**Selecting a crystal by mean nearest-neighbour distance from among crystals that contain arsenic**

Which of the 10 crystals that contain arsenic has a mean nearest-neighbour distance of 2.5451 Å, to within 0.0300 Å? The mean nearest-neighbour distance is calculated for one candidate at a time with CHGNet 0.3.0 in the chgnet package.

Each candidate's mean atomic mass has already been determined and is shown in the following table.

\begin{tabular}{lrr}
\hline
candidate & structure & mean atomic mass (u) \\
\hline
Sc2AsTe & R-3m & 73 \\
AlAs & zinc blende & 51 \\
CuAsF4 & Cmmm & 36 \\
AlInAs2 & P-4m2 & 73 \\
Mg2As2O7 & C2/m & 28 \\
CaIn2As2 & P6\_3/mmc & 84 \\
Ba2Ti2Fe2As4O & I4/mmm & 73 \\
SrCo2As2 & I4/mmm & 71 \\
In2SbAs & P3m1 & 107 \\
LiZnAs & half-Heusler & 49 \\
\hline
\end{tabular}

The search draws on a trend seen in earlier results for crystals that contain arsenic, where a higher mean atomic mass mostly comes with a larger mean nearest-neighbour distance.

For the first candidate, AlAs, the result is 2.4829 Å. As the value falls short of the target, a crystal with a higher mean atomic mass is chosen next. This is SrCo2As2, at 71 u, and the result is 2.5218 Å. This crystal meets the target of 2.5451 Å, which concludes the search after two runs.